The question here is which of 9 sheets that contain iodine has an electron affinity of 4.00 eV, within 0.09 eV. The electron affinity is calculated for one candidate at a time with PBE in Quantum ESPRESSO. Prior to the calculations reported here, each structure was relaxed with PBEsol.

Listed in the following table is the band gap of each candidate, as obtained in earlier calculations.

| candidate | band gap (eV) |
|---|---|
| CdI2 | 2.52 |
| Ge2IBr3 | 2.08 |
| GeSnPI | 1.06 |
| TlI | 2.60 |
| GeI2 | 2.09 |
| SnI2 | 2.02 |
| PbI2 | 2.54 |
| KI | 4.13 |
| RbI | 4.02 |

The choice of the next candidate draws on earlier results for sheets that contain iodine: there, a larger band gap mostly accompanies a smaller electron affinity.

1. First, RbI is calculated, giving an electron affinity of 1.60 eV.
2. The result is too low, so the next candidate should have a smaller band gap: SnI2, at 2.02 eV, which gives 3.74 eV.
3. With the value too low, GeSnPI follows, having a smaller band gap of 1.06 eV. It gives 4.04 eV.

With this result inside the tolerance, the search among crystals ends after three runs.